### Which of the crystals that contain zirconium has the wanted effective electron mass

The task is to find which of 10 crystals that contain zirconium has an effective electron mass of 0.953 mₑ, within 0.030 mₑ. We calculate the effective electron mass for one candidate at a time with r2SCAN in VASP. Here are the band gaps of the candidates, all from earlier calculations.

```
candidate            band gap (eV)
Zr2HfPb3O9 (P3m1)             3.53
ZrSi7C8 (P3m1)                0.89
ZrAl2PbO6 (I-42m)             2.24
ZrSi3O8 (Immm)                3.77
ZrGeO4 (P4/nbm)               4.10
ZrHf2O6 (P-3m1)               4.05
ZrHfGe2O8 (I-4)               4.69
CaZrO3 (Cm)                   3.55
ZrHf2GeO8 (Pm)                4.32
Zr3Hf3Si2O16 (F222)           4.33
```

Earlier results for crystals that contain zirconium show that those with a larger band gap mostly have a larger effective electron mass. We use this to guide the choice.

1. We start with CaZrO3, which gives 1.214 mₑ.
2. The value is above the target, so we go to a smaller band gap. ZrAl2PbO6, with 2.24 eV, gives 0.966 mₑ.

With this result, the crystal we were after has been found.